**Volume per atom of PbF2 (fluorite) as a function of biaxial strain in the (001) plane**

This part of the data set records a search for the biaxial strain in the (001) plane that brings the volume per atom of PbF2 (fluorite) to 18.158 Å³, to within 0.050 Å³, using calculations with PBE in Quantum ESPRESSO 7.5. Calculations in this data set can be run only at -2.4, -1.2, 0, +1.2 and +2.4 %, and no intermediate settings are available.

At 0 %, the starting point, the calculation yields 17.942 Å³. The value so far was too low, and since stretching a crystal usually gives it more volume, the search moved to +1.2 %, which gave 18.171 Å³. That result lies close enough to the target of 18.158 Å³, and no further runs were needed. An interpolation between the runs places the setting for exactly 18.158 Å³ at about +1.13 %.